The question here is which of 10 crystals that contain hafnium has an elastic constant C13 of 98 GPa, within 6 GPa, with the elastic constant C13 calculated for one candidate at a time at the SevenNet-l3i5 level in SevenNet.

Previous calculations have established the volume per atom for each candidate, and the table that follows gathers these results.

| candidate | structure | volume per atom (Å³) |
|---|---|---|
| HfSiSnC | P3m1 | 19.341 |
| HfTi4NbN6 | P3m1 | 10.200 |
| Sr2HfPbO6 | P4/mmm | 14.925 |
| Hf3Nb3Al2C4 | P3m1 | 14.485 |
| HfNbO4 | I4_1md | 12.570 |
| HfWN2 | P-6 | 11.716 |
| HfTiCrN3 | P3m1 | 10.015 |
| ZrHfTi2N4 | I4/mmm | 10.926 |
| ZrHfGe2O8 | I-4m2 | 12.005 |
| HfH2 | I4/mmm | 8.682 |

Since earlier results for crystals that contain hafnium show that those with a larger volume per atom mostly have a lower elastic constant C13, the volume per atom of each candidate offered a guide to where its elastic constant C13 would lie.

Calculated first, HfTi4NbN6 has an elastic constant C13 of 207 GPa. As the result exceeds the target, the search turns to a crystal with a larger volume per atom, namely Sr2HfPbO6 (14.925 Å³), and obtains 64 GPa. A straight line through the last two results puts the target at a volume per atom of about 13.802 Å³. Of the remaining candidates, Hf3Nb3Al2C4 comes nearest with 14.485 Å³, and it gives 116 GPa. In this case the search was unsuccessful. Its guiding rule and the data gathered indicate that the wanted crystal would have a volume per atom between 14.485 Å³ and 14.925 Å³. Because no untested candidate lies within that interval, the search stopped at this point, with Hf3Nb3Al2C4's value of 116 GPa as the nearest result.